Share of P replaced by Sb required for a target Young's modulus in InP (zinc blende)

At which share of P replaced by Sb does InP (zinc blende) have a Young's modulus of 76 GPa, within 3 GPa? This is determined with PBEsol calculations in VASP. Permitted settings for the runs are 0, 25, 50, 75 and 100 %. Intermediate values are not available.

Run 1 is at 50 %: 62 GPa. The first value was too low. A run at 75 %, made to find the direction, gives 56 GPa.

That step went the wrong way. At 25 %, on the opposite side, the result is 70 GPa. From a straight line through the last two points, the target lies near 4 %. At 0 %, the nearest setting, the result is 83 GPa. Look at 0 % and 25 %. No other setting lies between them. The target of 76 GPa falls between their results. But both results miss the tolerance. So the search ends with 25 % as the closest, at 70 GPa. Drawing a straight line between the two results gives about 13 %.

The table gives every run from the preceding steps, ordered as they were performed.

| share replaced (%) | Young's modulus (GPa) |
|---|---|
| 50 | 62 |
| 75 | 56 |
| 25 | 70 |
| 0 | 83 |